We want the work function of Re3N (P-6m2) to come to 4.508 eV, give or take 0.020 eV, and we look for the thickness of a film with (11-20) faces that does this. Each run is an r2SCAN calculation in the unnamed plane-wave code. We can only run the calculation at the following settings: 4.2, 5.6, 7 and 8.4 Å.

The first run, at 7 Å, gives 4.790 eV. Too high. With only one point we do not yet know which way to move, so we run at 8.4 Å and get 4.816 eV. We went the wrong way, so the next run is at 5.6 Å instead. It gives 4.642 eV. That step helped but did not reach the target, so we continue to 4.2 Å and get 4.511 eV. With this, we are within the tolerance of the target, and no further runs are needed.